## Screening of crystals that contain caesium for a chosen value of the minimum direct gap

Among 10 crystals that contain caesium, I look for a minimum direct gap of 6.180 eV within 0.100 eV. Each candidate is calculated in turn with PBE in GPAW. The geometries come from an earlier relaxation with PBEsol, not from the method used for the properties. I use the known mean atomic mass of the candidates, given below, to guide the search.

| candidate | mean atomic mass (u) |
|---|---|
| Cs6ZnSnSe6 (Cm) | 103.96 |
| Cs2HfS3 (P2_1/m) | 90.08 |
| CsNaH2O2 (Pm) | 31.65 |
| CsBe2BO3F2 (R32) | 27.53 |
| CsY2CuS4 (Cmcm) | 62.81 |
| Cs6ZnSnS6 (Cm) | 83.85 |
| Cs2TiF6 (P-3m1) | 47.52 |
| CsRbInAgF6 (F-43m) | 55.51 |
| CsSbO2 (C2/c) | 71.67 |
| CsTlP2S6 (Imm2) | 59.16 |

Earlier results for crystals that contain caesium show that those with a higher mean atomic mass mostly have a smaller minimum direct gap. I use this trend to guide the choice of the next candidate.

I start with Cs6ZnSnS6, whose minimum direct gap comes out as 2.014 eV. With the result below the target, I move to CsBe2BO3F2, whose mean atomic mass of 27.53 u is lower. The calculation gives 6.220 eV. This crystal is the one sought, as its value is close enough to 6.180 eV to meet the tolerance.